## Finding the share of N replaced by P that gives WN2 (P-6m2) a specified transverse speed of sound

The task is to find the share of N replaced by P at which the transverse speed of sound of WN2 (P-6m2) reaches 3.272 km/s, within 0.020 km/s. This is answered by calculations with r2SCAN in the unnamed code. A run may be performed at each of the settings 0, 25, 50, 75 and 100 %, but at no other setting.

The first run, at 75 %, gives 3.310 km/s. The value is too high, but the direction in which to move is not yet known. A second run is therefore made at 50 %, giving 3.885 km/s.

The last step went in the wrong direction, so the next run is made on the other side, at 100 %. It gives 3.266 km/s. The result agrees with the target of 3.272 km/s within the tolerance, so the search is complete after three runs. By interpolation between the runs, a value of exactly 3.272 km/s corresponds to about 96.6 %.